Problem: find the strain along [0001] under uniaxial stress for which the minimum direct gap of AlN (P6_3/mmc) equals 3.262 eV within a tolerance of 0.020 eV. Calculations use PBE in VASP. Consider only -2.4, -1.2, 0, +1.2 and +2.4 %, since runs at any other setting are not possible here.

We begin at +2.4 % and obtain 3.096 eV. At the outermost setting the value is too low. The remaining candidates all lie on one side, and the next is 0 %. This run gives 3.269 eV. This meets the target of 3.262 eV within the tolerance. The search ends after two runs.